Finding a target formation energy among crystals that contain lutetium

Search among 12 crystals that contain lutetium for a formation energy of -0.484 eV/atom, tolerance 0.100 eV/atom. Each candidate run separately with PBE in the unnamed code. Below is the mean nearest-neighbour distance for every candidate, taken from earlier calculations.

| candidate | mean nearest-neighbour distance (Å) |
|---|---|
| NaLuAg8Sb4 (C2/m) | 2.898 |
| Lu2Ga8Cu (P4/mmm) | 2.759 |
| LuAlO3 (R-3c) | 1.963 |
| Lu2Ga8Pd (P4/mmm) | 2.781 |
| LuSc7Te (P-6) | 3.066 |
| GdLuIn2 (Heusler) | 3.252 |
| LuSc2AlO6 (R3) | 2.008 |
| LuScO3 (I4/mcm) | 2.099 |
| LaLuAl2O6 (R32) | 1.996 |
| LuYAl2O6 (I-42m) | 1.972 |
| Lu3ScAl2Ga2O12 (R3) | 1.976 |
| Lu8Te (P-62m) | 3.227 |

Earlier results on crystals that contain lutetium: mean nearest-neighbour distance and formation energy mostly rise together. A larger mean nearest-neighbour distance usually means a higher formation energy. This guides which candidate to try. First candidate: LaLuAl2O6. Formation energy: -3.215 eV/atom. Too low a result points to a larger mean nearest-neighbour distance, and NaLuAg8Sb4, at 2.898 Å, is calculated next, yielding -0.165 eV/atom. From the last two results, a straight line points to a mean nearest-neighbour distance of about 2.804 Å. Ran Lu2Ga8Pd (2.781 Å): -0.475 eV/atom. This is the crystal we were looking for. The search ends.